### The band gap of crystals of four elements and a search for a target value

Which of 13 crystals of four elements has a band gap of 1.54 eV, within 0.06 eV? I calculate the band gap with PBE in Quantum ESPRESSO 7.5, one candidate at a time. The following table lists the formation energy for every candidate, as known from earlier calculations.

\begin{tabular}{lrr}
\hline
candidate & structure & formation energy (eV/atom) \\
\hline
Sc2Cu3Ru3C2 & P-4m2 & -0.083 \\
Al2In3Sb2As3 & R3m & -0.211 \\
AlGaAg2O4 & P-6m2 & -1.568 \\
Ag2GePbSe4 & I-4 & -0.240 \\
Na2NbCuO4 & P-6m2 & -1.618 \\
GaInTeS & C2 & -0.350 \\
TiNb2RuO8 & P2/m & -2.327 \\
Ti2VAlO8 & I-4 & -2.653 \\
NaLiIr2O4 & P2/m & -0.958 \\
TaCo3Ni3Mo & Pm & -0.182 \\
TaAlPb2O6 & P4/mmm & -2.186 \\
BeCd2HgTe4 & Pm & -0.316 \\
Pt2Pb3SeS4 & Cm & -0.277 \\
\hline
\end{tabular}

Earlier results on crystals of four elements link a higher formation energy to a smaller band gap in most cases, and I rely on that when picking candidates. First I calculate NaLiIr2O4, which gives 1.32 eV. The value falls short of the target, so I move to AlGaAg2O4, whose formation energy of −1.568 eV/atom is lower. The calculation gives 0.90 eV. The rule of thumb fails for AlGaAg2O4: its result lies further from the target. So the formation energy is only part of the picture, and I keep searching. To bring the value up, I go to a crystal with a lower formation energy: Ti2VAlO8 (−2.653 eV/atom). It gives 1.53 eV. With 1.53 eV, Ti2VAlO8 meets the target of 1.54 eV, and the search ends after three runs.